Selecting one of the crystals of space group P3m1 by its lattice parameter a

Among 9 crystals of space group P3m1, the aim is to find one whose lattice parameter a is 4.03 Å, within 0.02 Å. Each candidate is calculated in turn with PBEsol+D3(BJ) using SIESTA. The table below gives the mean atomic mass of every candidate, which is known in advance.

```
candidate  mean atomic mass (u)
AlIn5P6                      66
MgCdTe2                      98
AlIn2P3                      58
MgCdSe2                      74
AlIn2As3                     80
AlIn2Sb3                    104
HgCdTe2                     142
MgCdS2                       50
BiSbSe2                     122
```

In earlier results for crystals of space group P3m1, mean atomic mass and lattice parameter a have mostly risen together, a higher mean atomic mass going with a larger lattice parameter a. This helps decide which candidate to try. The calculation for AlIn5P6, the first candidate, gives 4.08 Å. To bring the value down, a crystal with a lower mean atomic mass is chosen: AlIn2P3, at 58 u. It gives 4.04 Å. This crystal is the one that was looked for, so the search ends after two runs.